The volume per atom of Ag2Sn3 (P-3m1) is to be brought to 25.164 Å³, within 0.005 Å³, by choosing the strain along [11-20] under uniaxial stress. Calculations use PBE in VASP. Only the settings -3, -2, -1 and 0 % are available for calculation.

The first run, at 0 %, gives 25.256 Å³. The search has so far given a value that is too high. We used the fact that stretching a crystal usually gives it more volume to choose the next setting. That setting is -1 %. The result is 25.202 Å³.

Drawing a straight line through the last two runs gives about -1.7 %. At -2 %, the nearest available setting, the result is 25.191 Å³. The direction was right, but the step was short. At -3 %, further on, the result is 25.165 Å³. This result matches the target of 25.164 Å³ within the tolerance. The search ends here, after four runs.